Calculations with r2SCAN in VASP are used to identify, among 11 crystals that contain titanium, a crystal with a formation energy of -0.8437 eV/atom, within 0.1000 eV/atom. Candidates are taken one at a time. The volume per atom of each candidate, known from earlier calculations, is listed in the following table.

```
candidate    structure  volume per atom (Å³)
TiSn3Se4S4          Cm                 24.74
TiAl6W          P4/mmm                 15.11
TiPt         CsCl type                 15.85
TiSi3O8           Cmmm                  8.44
TiWSi2O8          Pmm2                  9.33
HfTiNb2C2N2       P3m1                 10.94
Ba3HfTi2O9      P4/mmm                 13.36
HfTi3NbN5         Imm2                 10.24
ZrTi3Re8          P3m1                 16.42
Ca2TiRuO6         I4/m                 11.33
TiRuCN            P3m1                 10.02
```

Previous results for crystals that contain titanium show volume per atom and formation energy rising together in most cases, those with a larger volume per atom having a higher formation energy. This was used to direct the search.

Starting with HfTiNb2C2N2, the calculated value is -1.2102 eV/atom.

The value falls short of the target. The next candidate therefore has a larger volume per atom: Ba3HfTi2O9, at 13.36 Å³, which gives -3.5414 eV/atom.

For Ba3HfTi2O9, the value departs from the target against the expected trend. This shows that other factors besides the volume per atom play a part. The search continues. Since the result is too low, ZrTi3Re8 is chosen next for its larger volume per atom of 16.42 Å³. Its calculated value is -0.3057 eV/atom.

A linear estimate based on the two most recent results suggests a volume per atom near 15.91 Å³. Calculated next is TiPt, the nearest remaining at 15.85 Å³, giving -0.8490 eV/atom.

This crystal is therefore the one sought.